Which of 12 crystals of three elements has an effective electron mass of 0.28 mₑ, within 0.03 mₑ? Effective electron mass is calculated one candidate at a time with r2SCAN in the unnamed plane-wave code. From earlier calculations, the candidates have the following minimum direct gaps.

```
candidate         minimum direct gap (eV)
Zr3HfSe8 (I-42m)                    1.050
Zr3HfO8 (I4/mmm)                    3.927
In3BiS6 (P2_1/m)                    2.010
Ga5InAs6 (P3m1)                     0.474
Li2SO4 (P2_1/c)                     6.951
AlPO4 (I-4)                         6.500
MgGeN2 (Pna2_1)                     3.348
Li2SO4 (Fddd)                       7.019
BaNiO2 (Cmcm)                       0.847
Ga2BP3 (Imm2)                       1.434
GaIn3N4 (Cm)                        0.328
AgNbO3 (Fd-3m)                      1.933
```

In earlier results for crystals of three elements, the effective electron mass is mostly larger when the minimum direct gap is larger. This is used to pick candidates.

The first candidate, GaIn3N4, gives 0.05 mₑ. The result is too low, so AgNbO3 follows, its minimum direct gap larger at 1.933 eV. Result 0.46 mₑ. Linear estimate from the last two results: minimum direct gap about 1.228 eV. Closest remaining is Zr3HfSe8, at 1.050 eV, giving 0.27 mₑ. This is the crystal sought, found after three runs.